### Searching point defects in crystals that contain scandium for a target defect formation energy

Which of these 16 point defects in crystals that contain scandium has a defect formation energy of 12.15 eV, within 0.50 eV? I calculated the defect formation energy with PET-OMat-S+D3(BJ) in UPET 0.3.1, one candidate at a time.

The outward shift of the neighbours of each candidate is already known from earlier calculations, and I list it in the table below.

```
candidate     crystal structure                                                defect  mean outward shift of neighbours (Å)
MgScSe2I                  I-4m2                           I vacancy, cell of 24 atoms                                  0.28
ScSb3Te2Se4                 R3m  Se vacancy (next to 3 Sb and 3 Sc), cell of 29 atoms                                  0.01
ScAlInN3                   P3m1                          Al vacancy, cell of 23 atoms                                  0.14
Sc2Zn2GaInO8                 Cm            Sc vacancy (site 2 of 2), cell of 27 atoms                                  0.24
YScIn2N4                   Pmmm                          In vacancy, cell of 31 atoms                                  0.14
Sc6GaIn2N9                P-31m             N vacancy (site 1 of 3), cell of 35 atoms                                  0.03
YSc3InN5                     Cm   N vacancy (next to 2 In and 4 Sc), cell of 29 atoms                                  0.03
ScAl3O6                   P-3m1     Sc-on-Al antisite (5-fold site), cell of 40 atoms                                  0.13
Sc3Ga2InN6                 P3m1                   Sc-on-In antisite, cell of 48 atoms                                 -0.04
YSc3In2N6                  Amm2   N vacancy (next to 1 In and 5 Sc), cell of 23 atoms                                  0.02
MgScGaO4                    R3m                          Sc vacancy, cell of 27 atoms                                  0.25
Sc3BiO6                      R3            Sc vacancy (site 2 of 3), cell of 39 atoms                                  0.19
Sc2AlIn2N5                  R3m            In vacancy (site 2 of 2), cell of 39 atoms                                  0.09
ScAlN2                   P4/mmm   N vacancy (next to 2 Al and 4 Sc), cell of 31 atoms                                  0.03
YScO3                    P2_1/m                    Y-on-Sc antisite, cell of 30 atoms                                  0.08
Sc7InN8                    C2/m             N vacancy (site 3 of 3), cell of 31 atoms                                  0.03
```

Among point defects in crystals that contain scandium, a larger outward shift of the neighbours has mostly gone with a higher defect formation energy in earlier results, so I let that guide which candidate to try. For the Sc vacancy in MgScGaO4, the first one I calculated, the defect formation energy is 13.56 eV. That is too high, so next is a crystal with a smaller outward shift of the neighbours: the Sc vacancy in Sc2Zn2GaInO8, with 0.24 Å. It gives 11.81 eV. With 11.81 eV, the Sc vacancy in Sc2Zn2GaInO8 reaches the target of 12.15 eV. I needed two runs.